Among 15 crystals of three elements, which one has a density of 18.35 g/cm³ to within 0.20 g/cm³? I find out by calculating candidates one by one with r2SCAN, in the unnamed plane-wave code. The mean atomic mass of each candidate is already known and is listed below.

```
candidate	structure	mean atomic mass (u)
TiTaMo2	P2/m	105.2
HfTiSi2	P2_1/m	70.6
HfVS4	P2_1/m	59.6
TaCuO3	R-3c	58.5
Ca3GaO	Pm-3m	41.2
Pt2WMo	Pmm2	167.5
RuTeSe	P2_13	102.5
NbMoSi	P3m1	72.3
Al4Ni5Cu7	P-43m	52.9
GaIn5N6	P31m	60.7
VMoN2	P-6m2	43.7
Ta2Al5Ag	P4/mmm	75.6
V6BC3	Amm2	35.2
ZrPtGe2	P4/nmm	107.9
In3Ru2Pb	Pmmm	125.6
```

The choice is guided by a trend seen earlier for crystals of three elements. Where the mean atomic mass is higher, the density is mostly higher as well.

1. The first candidate is In3Ru2Pb, and its density comes out as 9.64 g/cm³.
2. The value falls short of the target. Next comes Pt2WMo, with a higher mean atomic mass of 167.5 u, and it gives 18.31 g/cm³.

So this is the crystal the search was meant to find.